Adjusting biaxial strain in the (0001) plane to reach a set volume per atom for AlN (wurtzite)

Objective: a volume per atom of 10.93 Å³ ± 0.03 Å³ for AlN (wurtzite), reached by adjusting the biaxial strain in the (0001) plane. Method: r2SCAN, run in the unnamed code. Only 0, +1.2, +2.4 and +3.6 % are available as settings for the runs.

Starting at 0 %, the result is 10.40 Å³. Status: the value is too low. It is known that stretching a crystal usually gives it more volume. Setting +2.4 % lies on the side this indicates, and its result is 10.76 Å³. Fitting a straight line to the last two results puts the target near +3.5 %. A run at +3.6 %, the nearest available setting, yields 10.92 Å³. This is within tolerance of the target, and the search ends.